**Searching among crystals of two elements for a crystal with a prescribed band gap**

Which of 9 crystals of two elements has a band gap of 0.532 eV, to within 0.100 eV? To answer this, the band gap is calculated candidate by candidate with PBE+D4, using CP2K. As a preliminary step, the crystal structures had been relaxed with PBEsol, and these structures were then used unchanged. The table below gives the known mean atomic mass of all candidates.

| candidate | structure | mean atomic mass (u) |
|---|---|---|
| InAs | zinc blende | 94.87 |
| InAu4 | P-6m2 | 180.54 |
| LiC | I4_1/acd | 9.48 |
| K2S3 | Cmc2_1 | 34.88 |
| Cu2O | Pn-3m | 47.70 |
| Ga2O3 | R-3c | 37.49 |
| Ga2O3 | Cmcm | 37.49 |
| LaCu2 | P6/mmm | 88.67 |
| Si3N4 | Fd-3m | 20.04 |

For crystals of two elements, earlier results indicate that a higher mean atomic mass mostly comes with a smaller band gap, so the next candidate is picked accordingly. For K2S3, with which the search opens, the result is 1.277 eV. Since the result lies above the target, we turn to a crystal with a higher mean atomic mass, namely Cu2O at 47.70 u. It gives 0.533 eV. The calculation for Cu2O gives 0.533 eV, which is within the tolerance, so the search is complete after two runs.